**Finding the share of Ti replaced by Ge that gives TiO2 (P6_222) the wanted lattice parameter a**

Let's find, for TiO2 (P6_222), the share of Ti replaced by Ge at which the lattice parameter a is 5.711 Å, allowing 0.020 Å either way. The calculations are done with r2SCAN in GPAW 26.7.0. Here the choice is fixed in advance: a run is possible at 0, 33.3, 66.7 and 100 % and at no other setting.

First we try 100 %, which gives 5.387 Å.

Because the first run used an extreme setting and undershot, every remaining candidate lies on the same side. Next up is 33.3 %, and it comes out at 5.637 Å.

If the change were linear, the target would be at about 14 %. Nearest to that is 0 %, and the run there gives 5.713 Å.

Close enough to 5.711 Å, and the search ends after three runs.